The aim was to find the share of N replaced by C at which the mean nearest-neighbour distance of Ta4Nb2N3 (Cm) reached 2.1686 Å, within 0.0010 Å. This was answered with PBEsol calculations in VASP. Runs were possible only at the following settings: 0, 33.3, 66.7 and 100 %.

The first run, at 66.7 %, gave 2.1551 Å. Too low so far. One run alone could not show the direction, and a second was made at 100 %, with 2.1682 Å. With this the target was reached within the tolerance. The search took two runs in total.